Which pressure gives HgSiSb2 (R3m) a lattice parameter c of 21.5467 Å, within 0.0200 Å? Runs with MACE-MPA-0 in MACE are used to find it. Runs are available only at 0, 1.5, 3 and 4.5 GPa.

The first setting is 4.5 GPa. It gives 21.1573 Å. The last result was too low. The next setting was chosen on the side indicated by a known effect. That effect is that pressure usually shortens the lattice parameters. With 1.5 GPa, the value is 21.3620 Å. A linear estimate from the last two runs puts the target near -1.2 GPa. The closest setting is 0 GPa, which gives 21.5465 Å. No further runs are needed. The tolerance is met.